Selection of crystals of space group Pmn2_1 by formation energy

Among 10 crystals of space group Pmn2_1, one is sought whose formation energy lies within 0.0500 eV/atom of −1.4890 eV/atom. Candidates are calculated one after the other, using LDA in Quantum ESPRESSO. Earlier calculations give the mean nearest-neighbour distance of each candidate. They are listed below.

```json
[
  {"candidate": "NbVO4", "mean nearest-neighbour distance (Å)": 1.92},
  {"candidate": "IrSbS", "mean nearest-neighbour distance (Å)": 2.43},
  {"candidate": "PdPtSi2", "mean nearest-neighbour distance (Å)": 2.41},
  {"candidate": "BaZrGe2", "mean nearest-neighbour distance (Å)": 2.76},
  {"candidate": "Pb2SeS", "mean nearest-neighbour distance (Å)": 2.92},
  {"candidate": "InHO2", "mean nearest-neighbour distance (Å)": 1.43},
  {"candidate": "GePbO4", "mean nearest-neighbour distance (Å)": 1.95},
  {"candidate": "ZrTiN", "mean nearest-neighbour distance (Å)": 2.11},
  {"candidate": "NiPdSi2", "mean nearest-neighbour distance (Å)": 2.31},
  {"candidate": "Pt2SiGe", "mean nearest-neighbour distance (Å)": 2.44}
]
```

Earlier results for crystals of space group Pmn2_1 show that a larger mean nearest-neighbour distance mostly goes with a higher formation energy. This guides the choice of candidates.

The search starts with PdPtSi2. The result is −0.6944 eV/atom. The result is above the target. The next candidate should have a smaller mean nearest-neighbour distance. GePbO4, at 1.95 Å, gives −1.5073 eV/atom. The crystal meets the target. No further candidates are needed.